At which biaxial strain in the (0001) plane does the density of Zn2GeSnO6 (R3) come to 6.40 g/cm³, within 0.02 g/cm³? We answer this with SevenNet-l3i5 calculations in SevenNet. Calculations can be run at -4.5, -3, -1.5 and 0 % and at no other settings.

We start at -3 % and obtain 6.62 g/cm³.

The value so far is too high. Since stretching a crystal usually lowers its density, the next run used 0 %, which gave 6.40 g/cm³. The target, 6.40 g/cm³, is met within tolerance. Search complete.